## A wanted density of states near the Fermi level among crystals that contain ruthenium

Which of 11 crystals that contain ruthenium has a density of states near the Fermi level of 1.213 states/eV per atom, within 0.040 states/eV per atom? This is found by calculations with SCAN in VASP 6.6.1, one candidate at a time. A separate method, PBE, was used earlier to relax the structures.

The mean atomic mass of each candidate is available beforehand. It is shown here.

| candidate | structure | mean atomic mass (u) |
|---|---|---|
| Ba2NbRuO6 | Fm-3m | 56.46 |
| NiPdRu2Si2 | P-6m2 | 70.57 |
| IrRuSi4 | R-3m | 67.61 |
| SrRuO3 | cubic perovskite | 47.34 |
| CrRu6Mo | Pmm2 | 94.30 |
| NiRu | P3m1 | 79.88 |
| TaRu3 | P6_3/mmc | 121.04 |
| Co3Ni3Ru2 | P4mm | 69.38 |
| Ba2Ru2N3F3 | Fmm2 | 57.58 |
| Sr2RuSnO6 | P4/mmm | 49.10 |
| NiPtRu2Si4 | Pm | 71.03 |

Earlier results are available for crystals that contain ruthenium. They show that those with a higher mean atomic mass mostly have a higher density of states near the Fermi level, and the candidates are chosen accordingly.

The search begins with Sr2RuSnO6. It gives 0.195 states/eV per atom.

Too low a value is found. Next comes CrRu6Mo, whose mean atomic mass is higher, at 94.30 u. The result is 0.946 states/eV per atom.

The value is too low. The next candidate, TaRu3, has a higher mean atomic mass (121.04 u). For it, 1.244 states/eV per atom is obtained.

The target is met by TaRu3, with 1.244 states/eV per atom. In all, three runs were made.